## Matching a target shear modulus within a set of crystals of space group I-4 that contain sulfur

Using MACE-MPA-0 in MACE 0.3.16, we work through 14 crystals of space group I-4 that contain sulfur, one at a time, in search of a shear modulus of 18 GPa within 1 GPa. For each candidate, the volume per atom is already known from earlier calculations:

```
candidate   volume per atom (Å³)
AlAgSiS4                  22.443
HfWS4                     26.008
ZrWS4                     26.643
VCrS4                     23.996
BPS4                      19.487
GeSnS4                    27.285
Sc2CuAgS4                 22.964
AlPS4                     23.412
NaCdAgSiS4                23.984
AlAg2BS4                  19.026
SiGeS4                    24.284
CdCuAgSiS4                21.179
GaCuBS4                   17.823
HfSnS4                    32.160
```

Among crystals of space group I-4 that contain sulfur, a larger volume per atom mostly goes with a lower shear modulus, according to earlier results. The search uses this to pick the next candidate.

For the first candidate, NaCdAgSiS4, the calculation yields 14 GPa.

We continue with CdCuAgSiS4, whose volume per atom is smaller at 21.179 Å³, because the last result is too low. This yields 20 GPa.

A straight line through the last two results puts the target at a volume per atom of about 22.114 Å³. Of the remaining candidates, AlAgSiS4 comes closest, with 22.443 Å³, and gives 18 GPa.

This crystal is the one the search looks for, so it ends here.